### Searching crystals that contain hydrogen for a chosen Debye temperature

The task is to find a crystal with a Debye temperature of 173 K, within 10 K. There are 8 crystals that contain hydrogen to choose from. We calculate them one by one with PBE in Quantum ESPRESSO. We start from the mean atomic mass, which is known for all candidates:

```
candidate,structure,mean atomic mass (u)
K4H3Br,Pm-3m,30
ZrH2,I4/mmm,31
NaHF2,R-3m,15
NaH,rock salt,12
CsRbNa2H4O4,Cm,28
Na4HCl3,Pm-3m,25
Na4HI3,Pm-3m,59
NaLi3H4,Pmmm,6
```

For crystals that contain hydrogen, earlier results link mean atomic mass and Debye temperature. Where the mean atomic mass is higher, the Debye temperature is mostly lower. This helps us pick candidates.

The search begins with NaH, which gives 503 K. This is too high. So we pick a crystal with a higher mean atomic mass: K4H3Br, with 30 u. It gives 247 K. The straight line through the last two results reaches the target at a mean atomic mass of about 35 u, and ZrH2 (31 u) is closest among those left. It gives 370 K. The result for ZrH2 moved away from the target, against the rule of thumb. So the mean atomic mass is not all that counts. We continue the search. With the result above the target, the search moved to Na4HI3, whose mean atomic mass is higher at 59 u, and obtained 177 K. This crystal meets the target of 173 K. The search ends after four runs.